Adjusting biaxial strain in the (001) plane to reach a target density in FeNiPt2 (P4/mmm)

The aim of this series is to determine at which biaxial strain in the (001) plane the density of FeNiPt2 (P4/mmm) reaches 16.10 g/cm³, within 0.02 g/cm³. Calculations with PBEsol in the unnamed code are used to answer this. Only the settings -1.5, -0.75, 0, +0.75 and +1.5 % are open to calculation in the present work.

The initial run was made at +1.5 % and produced 15.70 g/cm³.

Because stretching a crystal usually lowers its density, a value that is too low indicates which side of the range to pursue. The run at 0 % was chosen on that basis and yields 15.88 g/cm³.

A straight line through the last two runs reaches the target at about −1.83 %. The nearest available setting is −1.5 %, which gave 16.09 g/cm³.

The search is therefore complete, having required three runs in total.